**Finding a target Debye temperature among crystals that contain hafnium**

Question: which of 15 crystals that contain hafnium reaches a Debye temperature of 409.9 K, within 10.0 K? Candidates are taken one by one and calculated with PBEsol in the unnamed plane-wave code. The table below collects the volume per atom for every candidate, as found in earlier calculations.

```json
[
  {"candidate": "Hf2TaNbC4 (P4/mmm)", "volume per atom (Å³)": 11.54},
  {"candidate": "Hf2AsP (P6_3/mmc)", "volume per atom (Å³)": 18.26},
  {"candidate": "HfTiGe2 (P-6m2)", "volume per atom (Å³)": 17.18},
  {"candidate": "ZrHfTi2Si8 (Amm2)", "volume per atom (Å³)": 15.01},
  {"candidate": "HfSnO4 (Cmmm)", "volume per atom (Å³)": 12.36},
  {"candidate": "Hf2Nb2C3 (I4/mmm)", "volume per atom (Å³)": 13.07},
  {"candidate": "ZrHf3N4 (Cmmm)", "volume per atom (Å³)": 11.50},
  {"candidate": "HfTa3Si2 (Fmm2)", "volume per atom (Å³)": 16.30},
  {"candidate": "Zr2HfAlN (Cmcm)", "volume per atom (Å³)": 16.86},
  {"candidate": "Ba2HfTiO6 (P4/mmm)", "volume per atom (Å³)": 13.48},
  {"candidate": "HfTiC2 (P4/mmm)", "volume per atom (Å³)": 11.15},
  {"candidate": "ZrHf2CN2 (P-3m1)", "volume per atom (Å³)": 11.83},
  {"candidate": "Ba2ZrHfO6 (P4/mmm)", "volume per atom (Å³)": 14.49},
  {"candidate": "HfNb2VN4 (P-6m2)", "volume per atom (Å³)": 10.17},
  {"candidate": "HfSiO4 (P2)", "volume per atom (Å³)": 15.45}
]
```

Among crystals that contain hafnium, a larger volume per atom has mostly gone with a lower Debye temperature in earlier results. The search uses this to pick candidates. Candidate 1 is HfTiC2. The calculation gives 657.0 K. That is above the target, so the next candidate has a larger volume per atom: HfTa3Si2, at 16.30 Å³. It gives 408.4 K. So this crystal meets the target 409.9 K, and no further candidates need to be checked.